Crystals of space group Immm screened for a target net spin moment per atom outside the frozen 4f shells

Which of 10 crystals of space group Immm has a net spin moment per atom outside the frozen 4f shells of 1.6 μB, within 0.1 μB? The net spin moment per atom outside the frozen 4f shells is calculated with PBE in VASP 6.6.1, one candidate at a time.

For reference, the volume per atom of each candidate, known from previous calculations, is tabulated here.

```
candidate	volume per atom (Å³)
Tb6Co2Sn	25.4
ErTm2Mg4Ni4	19.0
DyFe10Si2	12.6
Tm2Mn2SiGe3	18.1
LaPrNi2Ge4	19.3
Tm12Mn5Sb	24.0
Ho3In5Co6	18.5
Ho3Al9Ni2	18.0
DyCo10Mo2	12.7
Tm3Fe4Ge4	16.9
```

Earlier results for crystals of space group Immm show that those with a larger volume per atom mostly have a smaller net spin moment per atom outside the frozen 4f shells. This trend, which holds for crystals of space group Immm, was used to guide the choice.

The search begins with Tm3Fe4Ge4, which gives 0.0 μB. Below target, hence a candidate with a smaller volume per atom: DyFe10Si2 (volume per atom 12.6 Å³) gives 1.5 μB. With this result the search ends, since this crystal is the one being looked for.